## ZrSn2S6 (C2/m): the biaxial strain in the (001) plane required for a specified mean nearest-neighbour distance

Calculations with r2SCAN+D3(BJ) in VASP were used to establish the biaxial strain in the (001) plane at which ZrSn2S6 (C2/m) attained a mean nearest-neighbour distance of 2.559 Å, with a tolerance of 0.001 Å. The grid of settings comprised -2.25, -1.5, -0.75 and 0 % only.

The search began at -0.75 %, where the value was 2.552 Å. The run so far had given a value that was too low. The next setting, 0 %, was taken on the side indicated because stretching a crystal usually moves its atoms apart. It yielded 2.559 Å. The result met the target of 2.559 Å within the tolerance, so no further runs were made.